The task is to identify which of 10 sheets that contain tin has an energy above the bulk of 0.459 J/m², within 0.003 J/m². The energy above the bulk is calculated with optB88-vdW in CP2K, one candidate at a time. Values of the mean nearest-neighbour distance from earlier calculations are listed below for all candidates.

| candidate | form | mean nearest-neighbour distance (Å) |
|---|---|---|
| BaSnPCl | 2 layers | 2.93 |
| Zr2PtSnS8 | single layer | 2.49 |
| PtSnSe4 | single layer | 2.59 |
| SnS2 | single layer | 2.62 |
| Hf2SnS6 | single layer | 2.53 |
| ZrSnS4 | 2 layers | 2.58 |
| TaSnS4 | 3 layers | 2.49 |
| HfSnSe2S2 | 2 layers | 2.58 |
| NbSnSe4 | single layer | 2.66 |
| Si3SnPbC3 | single layer | 2.07 |

For sheets that contain tin, earlier results indicate that the energy above the bulk is mostly lower where the mean nearest-neighbour distance is larger. This trend is used to choose the next candidate.

The search begins with SnS2, which gives 0.382 J/m². The value is below the target. A smaller mean nearest-neighbour distance is therefore sought, and Si3SnPbC3 (2.07 Å) is calculated next, giving 0.458 J/m². This crystal therefore meets the target of 0.459 J/m², and the search concludes after two runs.